Take Mg2SnBr6 (single layer). We change its biaxial strain in its plane until the mean nearest-neighbour distance is 2.7249 Å, within 0.0020 Å. The calculations are PBE, done in VASP. The catch is that runs exist for -3, -1.5, 0, +1.5 and +3 % and for nothing in between.

Start with 0 %. The value comes out at 2.7345 Å.

Right now we are too high. From physics, stretching a crystal usually moves its atoms apart. So the next run should use -1.5 %. That run gives 2.7253 Å. That result falls inside the tolerance. The search ends here, with two runs in total.